The aim is a volume per atom of 14.1 Å³, within 0.7 Å³, among 10 crystals of three elements. Each candidate gets its own PET-OMAD-S calculation in UPET 0.3.1.

For guidance, the table gives the known mean atomic mass of every candidate.

```
candidate	structure	mean atomic mass (u)
HfSnS4	P2_1	70.91
GaRu3Ge2	P-6m2	86.37
B2CS	R3m	16.42
Li3W4O12	Im-3m	49.90
Nb3VC2	P3m1	58.95
CuAgSe	P4/nmm	83.46
Ca4SO3	Pm-3m	30.05
Y3Si2I	P-3m1	74.96
Nb2VN3	P-62m	46.46
Cs2PtGe2	P-3m1	121.23
```

Within crystals of three elements, earlier results mostly pair a higher mean atomic mass with a larger volume per atom. The selection follows this.

The search starts with Y3Si2I, whose volume per atom comes out at 26.3 Å³. Too high. Next is Nb2VN3, which has a lower mean atomic mass (46.46 u), giving 9.8 Å³. A linear estimate from the last two results places the target near a mean atomic mass of 53.89 u. The closest remaining candidate is Li3W4O12 (49.90 u), which gives 12.0 Å³. Too low. Next is Nb3VC2, which has a higher mean atomic mass (58.95 u), giving 13.0 Å³. The two most recent results, joined by a straight line, point to a mean atomic mass of roughly 68.91 u. HfSnS4, with 70.91 u, is the nearest remaining candidate, and its calculation gave 21.1 Å³. No crystal found for the target of 14.1 Å³. According to the guiding rule and the results collected, a suitable crystal would have its mean atomic mass somewhere from 58.95 u to 70.91 u. None of the remaining untried candidates has a mean atomic mass in that window. Closest was Nb3VC2, at 13.0 Å³.